Goal: find a crystal among 10 crystals that contain potassium with a formation energy of -0.94 eV/atom ± 0.07 eV/atom. Each candidate gets its own PET-MAD-S 1.6 run in UPET.

For reference, the mean atomic mass of each candidate, known beforehand:

```
candidate          mean atomic mass (u)
K6MgTe4 (P6_3mc)                  69.94
KYCdAs2 (Cmc2_1)                  78.05
CsKCl2 (Cmcm)                     60.73
KLi3Tl2I3Br3 (Cm)                 90.76
K2SnPbF6 (P4/mmm)                 51.81
K9Te3HF2 (P-3m1)                  51.58
K2Cd2SbP (P3m1)                   75.96
KInTe2 (I4/mcm)                  102.28
K6ZnTe4 (P6_3mc)                  73.67
RbKAlAgF6 (F-43m)                 37.34
```

Among crystals that contain potassium, a higher mean atomic mass has mostly gone with a higher formation energy in earlier results, so the search uses that as a guide. First candidate: RbKAlAgF6. Its formation energy comes out at -3.08 eV/atom. That's too low, so next is a crystal with a higher mean atomic mass: KLi3Tl2I3Br3, at 90.76 u. It gives -1.45 eV/atom. The result is below the target, so the next candidate should have a higher mean atomic mass. KInTe2 has 102.28 u and comes out at -0.92 eV/atom. That is the one. Finished after three runs.